This search aims to find which of 11 films that contain gallium reaches an ionisation energy of 5.53 eV, to within 0.04 eV. The calculations use r2SCAN+D3(BJ) in GPAW 26.7.0, one crystal after another. All values refer to crystal structures that were relaxed beforehand with PBEsol.

Each candidate's band gap has been calculated before, and those values are collected below.

| candidate | crystal structure | film | band gap (eV) |
|---|---|---|---|
| GaAgTe2(110) | I-42d | 4.5 Å | 2.1 |
| Al2Ga2In2As3P3(100) | – | 8 Å, P at the surface | 1.4 |
| GaSb(110) | zinc blende | 13.0 Å | 0.7 |
| GaInP2(100) | Pmn2_1 | 10.0 Å | 1.3 |
| Ga3As2P(100) | I-4m2 | 7.9 Å | 1.3 |
| Al2GaAs3(100) | I-4m2 | 8.0 Å | 1.4 |
| GaP(10-10) | wurtzite | 13.3 Å | 1.6 |
| GaCuSe2(110) | I-42d | 7.9 Å | 1.4 |
| Al2GaAs2P(11-20) | P3m1 | 7.9 Å | 1.4 |
| AlGaInAs3(100) | – | 8 Å, As at the surface | 1.3 |
| Al2Ga2In2Sb3As3(100) | – | 8 Å, Sb at the surface | 0.6 |

For films that contain gallium, previous calculations show that those with a larger band gap usually also have a higher ionisation energy, and the search makes use of this trend.

First in line is Al2GaAs2P(11-20), with a calculated ionisation energy of 5.63 eV. The value lies above the target. A smaller band gap is needed, and GaInP2(100), with 1.3 eV, gives 5.50 eV. That is within the tolerance, so this crystal is the one the search was looking for, found after two runs.